Matching a target Fermi velocity within a set of crystals of space group P3m1 that contain antimony

Which of 10 crystals of space group P3m1 that contain antimony has a Fermi velocity of 8.616 ×10⁵ m/s, within 0.200 ×10⁵ m/s? We calculate the Fermi velocity with PBEsol in GPAW, one candidate at a time. Earlier calculations give the mean nearest-neighbour distance of each candidate, listed in the table below.

```
candidate,mean nearest-neighbour distance (Å)
GaBSbAs,2.256
NiAuSnSb,2.627
BSbP2,2.149
InAgAuSb,2.794
ZnSiSb2,2.575
MgGeSb2,2.657
B2SbN,1.777
VMnSbAs,2.519
CuAuSnSb,2.683
GaInSbP,2.492
```

To choose the next candidate, we use a trend seen in earlier results for crystals of space group P3m1 that contain antimony: those with a larger mean nearest-neighbour distance mostly have a higher Fermi velocity.

First we calculate GaInSbP and obtain 3.399 ×10⁵ m/s. We need a higher result, which points to a larger mean nearest-neighbour distance. InAgAuSb, with 2.794 Å, gives 9.708 ×10⁵ m/s. Fitting a straight line through the last two results, the target lies near a mean nearest-neighbour distance of 2.742 Å. So we try CuAuSnSb, with a mean nearest-neighbour distance of 2.683 Å, and obtain 8.004 ×10⁵ m/s. This is where the search stops without a match. Going by the results so far and the rule we used to pick candidates, the crystal we want should have a mean nearest-neighbour distance between 2.683 Å and 2.794 Å. None of the untried candidates falls in that window. The closest we got was CuAuSnSb, with 8.004 ×10⁵ m/s.